The aim was to find the biaxial strain in the (001) plane at which the mean nearest-neighbour distance of SiGeO4 (Cmmm) came to 1.814 Å, within 0.001 Å. The runs used PBEsol in VASP 6.6.1. Only a fixed set of settings was available for the simulations: 0, +0.8, +1.6 and +2.4 %.

The first run, at 0 %, gave 1.809 Å. With the current value too low, the search drew on a basic fact: stretching a crystal usually moves its atoms apart. Following it, the next run was made at +1.6 % and gave 1.819 Å.

A linear estimate from the last two runs put the target near +0.80 %, so the run was made at +0.8 %, the closest setting available. It gave 1.814 Å. The run at +0.8 % gave 1.814 Å, close enough to 1.814 Å, and the search ended after three runs.